Here the task is to find, among 8 crystals that contain tellurium, a crystal with a band gap of 0.645 eV, within 0.030 eV. The band gap is calculated in FLEUR with revPBE, candidate by candidate. Relaxation of the crystal structures had been done with PBEsol before the present calculations.

Below, each candidate is listed with its mean atomic mass, which is already known.

| candidate | mean atomic mass (u) |
|---|---|
| NiTe (NiAs type) | 93.15 |
| HgZnTe2 (P-4m2) | 130.29 |
| In4TeSeS2 (Pm) | 91.25 |
| Cd4Te2SeS (P3m1) | 101.98 |
| Zn3CdTe4 (Cm) | 102.37 |
| TaTe2 (C2/m) | 145.38 |
| SnPbTe2 (P4/mmm) | 145.28 |
| Mg2HgTe2S (P3m1) | 89.41 |

Previous results for crystals that contain tellurium show mean atomic mass and band gap mostly moving in opposite directions, those with a higher mean atomic mass having a smaller band gap. This guides the selection.

1. The search starts with TaTe2, which gives 0.000 eV.
2. Too low a result calls for a lower mean atomic mass. The choice falls on Zn3CdTe4, whose mean atomic mass is 102.37 u, and it gives 1.158 eV.
3. This is too high, so a crystal with a higher mean atomic mass comes next: HgZnTe2, with a mean atomic mass of 130.29 u. It gives 0.231 eV.

Taken together, the results and the rule that guided the search place the wanted crystal at a mean atomic mass between 102.37 u and 130.29 u. None of the candidates not yet computed falls in this interval, so the search ends without a match. The closest result is that of HgZnTe2, at 0.231 eV.